NiPdSi (P-62m): which share of Pd replaced by Ir gives a lattice parameter c of 3.5444 Å, to within 0.0070 Å? Calculations with PET-OMat-S in UPET 0.3.1 should answer this. The available settings are 0, 33.3, 66.7 and 100 %. No runs are possible between or beyond them.

At 100 % the result is 3.6814 Å. An end setting was used first and its value is too high. Only one side is left to search, and 66.7 % comes next, with 3.6286 Å. A straight line through the last two runs reaches the target at about 14 %. Nearest available setting is 0 %, which gives 3.5414 Å. This is close enough to 3.5444 Å, so the search ends here, after three runs.